Selection among crystals of three elements by formation energy

Target: formation energy = −1.6350 eV/atom ± 0.0700 eV/atom. Candidates: 13 crystals of three elements. Method: PBE in Quantum ESPRESSO 7.5, one candidate per run. The mean atomic mass of each candidate, known beforehand, is given in the table.

| candidate | mean atomic mass (u) |
|---|---|
| Ni2AuSn (Heusler) | 108.27 |
| CdSnSb2 (R3m) | 118.66 |
| GeSn2Te3 (P-3m1) | 115.47 |
| TaGaC2 (P3m1) | 68.67 |
| MnGaCo2 (Heusler) | 60.63 |
| Zr2InSe3 (P-3m1) | 89.03 |
| ZrRuC (P-62m) | 68.10 |
| Nb6AuIr (Pm-3) | 118.33 |
| PdPtSi (half-Heusler) | 109.86 |
| SiGeS4 (I-4) | 38.16 |
| In6Sb5N (P-4m2) | 109.31 |
| YScN2 (P-1) | 40.47 |
| Li2TiO3 (C2/c) | 18.29 |

The choice is guided by earlier results for crystals of three elements, in which a higher mean atomic mass was mostly accompanied by a higher formation energy.

MnGaCo2 is calculated first. Its formation energy is −0.1974 eV/atom.

The value is above the target, which calls for a lower mean atomic mass. Li2TiO3, at 18.29 u, gives −2.6397 eV/atom.

From a straight line through the two latest results, the mean atomic mass sought is about 35.71 u, so SiGeS4, whose mean atomic mass of 38.16 u is nearest among those remaining, is calculated next. It gives −0.4834 eV/atom.

For the target of −1.6350 eV/atom, the results so far and the search rule place the mean atomic mass of the wanted crystal between 18.29 u and 38.16 u. None of the untried candidates falls within these bounds. The nearest value found was −2.6397 eV/atom, for Li2TiO3.